To find where the mean nearest-neighbour distance of CdGeAs2 (Aem2) comes to 2.4689 Å, within 0.0007 Å, we vary the biaxial strain in the (100) plane and calculate each setting with PBEsol in GPAW. We can compute the crystal only at -0.8, 0, +0.8 and +1.6 %.

A first calculation at +1.6 % yields 2.4787 Å. The value so far is too high. Since stretching a crystal usually moves its atoms apart, the next run moves to 0 %, which gives 2.4690 Å. This one is within the tolerance, and the search finishes.